We want to know at which strain along [010] under uniaxial stress the volume per atom of Nb2C (Pnma) comes to 13.812 Å³, allowing 0.010 Å³ either way. PBEsol calculations in GPAW will tell us. You can only run the calculation at the following settings: -1.6, -0.8, 0, +0.8 and +1.6 %.

Starting at 0 %, we obtain 13.711 Å³.

We move to +1.6 %, since the value so far is too low and stretching a crystal usually gives it more volume. This run gives 13.817 Å³.

That is close enough to the target of 13.812 Å³, and we stop after two runs.